The question addressed is which of 15 crystals that contain strontium has a band gap of 0.93 eV, within 0.10 eV. The band gap is calculated one candidate at a time with PBE in VASP 6.6.1.

The formation energy of each candidate, as known from earlier calculations, is listed in the following table.

```
candidate	structure	formation energy (eV/atom)
Sr2Zr2S3O3	Pmmm	-2.342
SrMoO4	I4_1/a	-2.606
SrZrAl2O6	P-3m1	-2.930
Sr3CdF8	Pm-3m	-3.484
Sr2NbSnO6	C2/m	-2.512
BaSr3Sc2Nb2O12	P4mm	-3.081
SrGeN2	P4/nmm	-0.360
BaSrCa2N2Cl2	R3m	-1.440
Sr3SiSe	P3m1	-0.763
NaSr2LaTi4O12	P-42m	-3.103
SrAg4TeC	R3m	0.263
SrMgH4	P4/mmm	-0.226
Sr2ScTaO6	P4/mmm	-3.147
BaSr2Ru3O9	Cmmm	-1.778
SrGaNO2	P4/mmm	-1.033
```

Earlier results for crystals that contain strontium show that those with a higher formation energy mostly have a smaller band gap. This trend is used to guide the choice of candidates.

1. A first calculation was made for NaSr2LaTi4O12, giving 1.85 eV.
2. The last result lies above the target, which points to a crystal with a higher formation energy. Sr2Zr2S3O3, at -2.342 eV/atom, produces 0.95 eV.

With this result, the crystal sought is identified, and the search is stopped.